Which of 13 films that contain phosphorus has an electron affinity of 5.1 eV, within 0.1 eV? To answer this, the electron affinity was calculated for one candidate at a time with PBE in VASP 6.6.1.

For reference, the table below lists the band gap of all candidates, taken from earlier calculations.

| candidate | crystal structure | film | band gap (eV) |
|---|---|---|---|
| K4ZnP2(11-20) | R-3m | 11.3 Å | 0.559 |
| Ga4As3P(010) | Cm | 4.0 Å | 1.612 |
| In4P3N(11-20) | R3m | 4.1 Å | 1.568 |
| Al5B5As8P2(11-20) | – | 9 Å, P at the surface | 0.392 |
| AlGa2P2N(100) | Imm2 | 5.5 Å | 0.333 |
| Al3AsP2(100) | I-4m2 | 3.9 Å | 2.052 |
| In5As2P3(11-20) | R3m | 4.3 Å | 1.706 |
| AlGa2AsP2(010) | – | 12 Å, As at the surface | 1.100 |
| Al4GaP5(100) | I-4m2 | 5.8 Å | 0.468 |
| GaInAsP(010) | Cm | 8.3 Å | 1.169 |
| Mg3PN(100) | Pnma | 11.8 Å | 1.155 |
| Al3Ga3Sb3As2P(10-10) | P31m | 18.8 Å | 0.492 |
| In3SbP2(110) | – | 13 Å, Sb at the surface | 0.376 |

The choice of candidates was guided by earlier results for films that contain phosphorus, in which those with a larger band gap mostly show a smaller electron affinity.

1. Calculation starts with AlGa2AsP2(010), which gives 4.2 eV.
2. Since the value is below the target, the next choice is Al4GaP5(100), whose band gap is smaller at 0.468 eV. The result is 5.1 eV.

This matches 5.1 eV within the tolerance, and the search ends with this crystal.